## A screen of crystals of space group Cmmm for a chosen Fermi velocity

Which of 15 crystals of space group Cmmm has a Fermi velocity of 4.19 ×10⁵ m/s, within 0.20 ×10⁵ m/s? The Fermi velocity is calculated for one candidate at a time with r2SCAN in VASP 6.6.1. All structures used here were relaxed beforehand with PBE. The mean atomic mass of each candidate is already known and is listed below.

```
candidate,mean atomic mass (u)
NiPtRu2,113.98
MnW,119.39
Co2PdPt,104.84
FeRu,78.46
InAu,155.89
HfTiSi2,70.63
ZrHfSi2,81.47
TaMo3,117.20
Sn,118.71
CoNiCu2,61.18
Ta2AlGa,114.65
Ni3Pd,70.62
TaW,182.39
NiCu,61.12
Ti2AlGa,48.11
```

Earlier results for crystals of space group Cmmm show a tendency for the Fermi velocity to be higher when the mean atomic mass is higher. This is used to guide the selection.

The first candidate is FeRu, with a Fermi velocity of 4.46 ×10⁵ m/s. This is too high, so a crystal with a lower mean atomic mass comes next: HfTiSi2, whose mean atomic mass is 70.63 u. It gives 4.24 ×10⁵ m/s. No further crystals need to be examined, since this one meets the target within the tolerance.